# Tuning the volume per atom of TiTaSi4 (P2/c) through the biaxial strain in the (100) plane

The task was to set the biaxial strain in the (100) plane so that TiTaSi4 (P2/c) had a volume per atom of 14.62 Å³, within 0.03 Å³. Calculations with PET-OMat-S in UPET answered it. The answer had to come from runs at -1.5, -0.75, 0, +0.75 and +1.5 %. Those were the only settings allowed.

The search began at 0 %, which gave 14.44 Å³.
The current value was too low. The next step followed from the fact that stretching a crystal usually gives it more volume. We chose +0.75 %. It gave 14.61 Å³.
That met the tolerance. The search was over after two runs.